**Selecting one of the films with (001) faces by its electron affinity**

The question is which of 10 films with (001) faces has an electron affinity of 4.504 eV, within 0.100 eV. I calculate the electron affinity with LDA in VASP, one candidate at a time. The crystal structures were relaxed beforehand with r2SCAN.

The table below lists the band gap of each candidate from earlier calculations.

| candidate | crystal structure | film | band gap (eV) |
|---|---|---|---|
| TaInO4(001) | P2/c | 10.4 Å | 2.687 |
| CsI3(001) | Pnma | 5.0 Å | 2.064 |
| SiGe(001) | C2/c | 9.6 Å, H-capped | 0.455 |
| Y2HfO5(001) | Cmcm | 16.1 Å | 3.139 |
| GaAs(001) | Pa-3 | 10.4 Å | 0.537 |
| RuS2(001) | Pa-3 | 11.2 Å | 0.871 |
| NaAgCl2(001) | – | 11 Å, Na at the surface | 1.574 |
| RbCl(001) | rock salt | 10.0 Å | 4.544 |
| NaBrO3(001) | P2_13 | 13.3 Å | 4.431 |
| CuAgCl2(001) | – | 11 Å, Cu at the surface | 0.332 |

Earlier results for films with (001) faces show that those with a larger band gap mostly have a smaller electron affinity. This relation guides the choice among the candidates.

The first candidate is CsI3(001), with an electron affinity of 4.146 eV. Below the target, so next comes NaAgCl2(001), whose band gap is smaller at 1.574 eV. It gives 3.436 eV. The rule of thumb fails for NaAgCl2(001), whose result is further from the target. I note that band gap is not decisive and go on. Since the result is below the target, I picked a crystal with a smaller band gap: CuAgCl2(001), at 0.332 eV. It gives 5.274 eV. Linear estimate from the last two results: a band gap of about 0.852 eV. Nearest remaining candidate: RuS2(001), with 0.871 eV. Result: 4.404 eV. That matches the target of 4.504 eV, and the search ends after four runs.